Screening crystals of two elements by minimum optical phonon frequency

We search 13 crystals of two elements for a minimum optical phonon frequency of 55.5 cm⁻¹ within 5.0 cm⁻¹, computing one candidate at a time with PBE+D3 in SIESTA. Previous calculations supply the volume per atom of all candidates, listed below.

```
candidate        volume per atom (Å³)
InTe (P6_3/mmc)                37.203
SnO2 (rutile)                  12.688
ZnO (wurtzite)                 12.270
BP (wurtzite)                  11.853
InSe (C2/m)                    27.126
InTe (R3m)                     36.931
Lu2O3 (P-3m1)                  12.862
GeO2 (rutile)                   9.896
HgTe (P3_221)                  30.518
MgF2 (rutile)                  11.423
Bi2Se3 (R-3m)                  29.310
ZnSe (P6_222)                  21.059
ZnS (P6_222)                   18.057
```

The choice follows a trend from earlier results for crystals of two elements. Where the volume per atom is larger, the minimum optical phonon frequency is mostly lower. First you compute SnO2 and get 81.1 cm⁻¹. That is too high, so the next candidate has a larger volume per atom: ZnS, with 18.057 Å³. It gives 51.5 cm⁻¹. The value is close enough to 55.5 cm⁻¹, so this crystal is the answer.